Sought here is the strain along [010] under uniaxial stress at which MgZn3S4 (Pm) attains a transverse strain of 0.331 %, within 0.070 %, as calculated with PBEsol in GPAW. At present, runs can be set up at -2.4, -1.2, +1.2 and +2.4 % only.

The first run, at -2.4 %, gives 0.723 %.

So far the value is too high. Since a crystal that is stretched in one direction usually shrinks across it, the next setting lies on the side that corrects this, and -1.2 % gives 0.365 %. With this, the search is complete after two runs.